Which of 14 crystals that contain magnesium has a mean nearest-neighbour distance of 2.573 Å, within 0.040 Å, is examined here with MACE-MPA-0 in MACE, the mean nearest-neighbour distance being calculated for one candidate at a time. Known values of the mean atomic mass for the candidates are collected in the following table.

```
candidate,mean atomic mass (u)
MgAlGa3CdSe8 (R3m),71.76
MgMn5Se3S3 (P3m1),52.67
CaMg3F8 (Pm-3m),22.08
Mg2ZnSe2S (I-4m2),50.67
Na2MgSiO4 (Pc),20.30
Mg3HgTe4 (R3m),97.99
MgAgBO3 (P6_3/mmc),31.83
MgAlNi6C2 (P4/mmm),42.75
MgZn2Te3 (P-3m1),89.64
Mg2ZnS3 (P3m1),35.03
MgSn2PbO6 (R3),56.49
LiMg6CrO8 (P4/mmm),20.80
MgAlNO (Pmc2_1),20.32
LiMg2Sc3In2 (P-4m2),52.51
```

The choice of candidates was guided by earlier results for crystals that contain magnesium, according to which those with a higher mean atomic mass mostly show a larger mean nearest-neighbour distance. A value of 2.205 Å is found for the first candidate, CaMg3F8. The value is too low, and Mg2ZnSe2S, having a higher mean atomic mass of 50.67 u, is therefore examined. It gives 2.496 Å. A straight-line estimate through the latest two results gives a mean atomic mass of about 58.24 u. Of the candidates not yet calculated, MgSn2PbO6 lies nearest, at 56.49 u, and yields 2.128 Å. The rule of thumb is not borne out by MgSn2PbO6, whose result lies further from the target. Factors other than the mean atomic mass are evidently involved, and further candidates are calculated. To raise the result, a crystal with a higher mean atomic mass is selected: MgZn2Te3 (89.64 u). Its calculation yields 2.896 Å. The last two results, joined by a straight line, indicate a mean atomic mass of approximately 75.70 u. The candidate closest to this, MgAlGa3CdSe8 (71.76 u), gives 2.590 Å. This crystal is therefore the one that was sought, and the search was concluded after five runs.